Finding the share of Si replaced by Ge that gives SiC (P6_3mc) the wanted lattice parameter a

We want to find the share of Si replaced by Ge at which SiC (P6_3mc) has a lattice parameter a of 3.1495 Å, within 0.0070 Å. The runs are done with PBEsol in the unnamed code. Keep in mind that calculations are available only at 0, 25, 50, 75 and 100 %, so the answer has to be one of these settings.

The first run, at 100 %, gives 3.2226 Å. Result of the first run, at an extreme setting: too high. Settings on one side are therefore excluded, and 50 % is run next. It gives 3.1489 Å. That is close enough to the target of 3.1495 Å, and the search ends after two runs. An interpolation between the calculated points puts the exact value of 3.1495 Å at roughly 50.4 %.